The 11 crystals of three elements are searched for a shear modulus of 14.57 GPa, within 2.00 GPa, by calculating one candidate at a time with PBE in CP2K 2026.2. The table lists the volume per atom of each candidate, as obtained in earlier calculations.

| candidate | structure | volume per atom (Å³) |
|---|---|---|
| CdAs2O6 | P-31m | 11.80 |
| CdHg2Se3 | P3m1 | 30.72 |
| SiSn3O8 | R-3 | 10.65 |
| ZrSiO4 | F-43m | 23.81 |
| LuTaO4 | I4_1/amd | 14.32 |
| CoPd2Si6 | I4/mmm | 15.05 |
| Pb4SeS3 | Pm-3m | 27.90 |
| Sc3CdC | Pm-3m | 18.97 |
| NiRuGe2 | P2_1 | 14.02 |
| Cd4TeS3 | P-43m | 28.64 |
| Al4AsP3 | P-43m | 21.56 |

Earlier results for crystals of three elements show that a larger volume per atom mostly goes with a lower shear modulus. This guides the choice among the candidates.

The search starts with Pb4SeS3, whose shear modulus comes out as 29.56 GPa. Too high. Next is CdHg2Se3, whose volume per atom is larger at 30.72 Å³, giving 13.83 GPa. The value falls inside the tolerance, so the search stops with this crystal.